Sought is the biaxial strain in the (001) plane that brings the mean nearest-neighbour distance of ZrTiTa2N4 (Pmm2) to 2.1486 Å, to within 0.0020 Å, as calculated with PET-OMAD-S in UPET. Runs can be done only at -2, -1, 0, +1 and +2 %.

A first calculation at 0 % yields 2.1691 Å.

The value so far is too high. Since stretching a crystal usually moves its atoms apart, the next setting is -2 %, which gives 2.1497 Å.

Since this lies within the tolerance of the target value, no further runs are needed.